We search 11 crystals that contain tellurium for a formation energy of -0.4399 eV/atom, within 0.0300 eV/atom, with one PBE calculation in VASP 6.6.1 per candidate.

Known values of mean atomic mass for the candidates are given below.

```json
[
  {"candidate": "Hg4Te3S", "structure": "P-4m2", "mean atomic mass (u)": 152.2},
  {"candidate": "ScInGeTe4", "structure": "Cccm", "mean atomic mass (u)": 106.1},
  {"candidate": "AuBiTe2", "structure": "P3m1", "mean atomic mass (u)": 165.3},
  {"candidate": "MgZnTe2", "structure": "Cmmm", "mean atomic mass (u)": 86.2},
  {"candidate": "CdSnTeSe", "structure": "Cm", "mean atomic mass (u)": 109.4},
  {"candidate": "Cd6Te3SeS2", "structure": "P31m", "mean atomic mass (u)": 100.0},
  {"candidate": "Pb4Te3Se", "structure": "P3m1", "mean atomic mass (u)": 161.3},
  {"candidate": "Zn3CdTe4", "structure": "Amm2", "mean atomic mass (u)": 102.4},
  {"candidate": "MgZnCd3Te4Se", "structure": "C222", "mean atomic mass (u)": 101.6},
  {"candidate": "Na4MnTe2Cl2", "structure": "I4/mmm", "mean atomic mass (u)": 52.6},
  {"candidate": "Sc2GeTe4", "structure": "Cccm", "mean atomic mass (u)": 96.1}
]
```

Earlier results for crystals that contain tellurium show that those with a higher mean atomic mass mostly have a higher formation energy, which guides the choice. First, MgZnCd3Te4Se is calculated, giving -0.5643 eV/atom. This is too low, so a crystal with a higher mean atomic mass follows: CdSnTeSe (109.4 u), which gives -0.3617 eV/atom. A straight line through the last two points gives a mean atomic mass of about 106.4 u. We take ScInGeTe4, whose mean atomic mass of 106.1 u is nearest among those left, and obtain -0.4465 eV/atom. This is the crystal sought, and the search ends.